## A search among films that contain gallium for a chosen electron affinity

The task: among 11 films that contain gallium, find one with an electron affinity of 4.133 eV, within 0.040 eV. Each candidate is calculated in turn with LDA in SIESTA. The geometry was not relaxed here. That step used PBE beforehand.

We start from earlier calculations. They give the following band gap for the candidates.

```
candidate           crystal structure    film  band gap (eV)
Ga5As4P(11-20)                    R3m   4.0 Å           1.63
Al2GaAs3(100)                    Imm2   6.1 Å           0.34
GaIn5As6(010)                      Cm  13.0 Å           0.44
AlGa2In2As5(11-20)                R3m   6.3 Å           0.45
CaGaGeH(11-20)                   P3m1   4.2 Å           0.54
GaAs(10-10)                  wurtzite   7.0 Å           1.12
GaAlSb2(010)                       Cm   4.4 Å           1.21
Ga3InSb4(11-20)                   R3m   6.7 Å           0.16
GaSb(110)                 zinc blende   8.8 Å           0.52
AlGaTlP3(010)                    Imm2   4.0 Å           1.35
AlGaAsN(11-20)                    R3m   5.3 Å           0.51
```

For films that contain gallium, earlier results help. When the band gap is larger, the electron affinity is mostly smaller. The choice follows this trend.

First up: Ga3InSb4(11-20), with an electron affinity of 4.574 eV.

Too high. We move to a larger band gap and pick CaGaGeH(11-20) (0.54 eV). The result is 3.613 eV.

A straight line through the last two results puts the target at a band gap of about 0.33 eV. Of those left, Al2GaAs3(100) comes nearest, at 0.34 eV. It gives 5.016 eV.

By a straight line through the last two points, the target needs a band gap near 0.47 eV. AlGa2In2As5(11-20) is closest, at 0.45 eV, and gives 4.784 eV.

The value is above the target. Next is GaSb(110), with a larger band gap of 0.52 eV. It gives 4.126 eV.

It meets the tolerance. This crystal is the answer, found after five runs.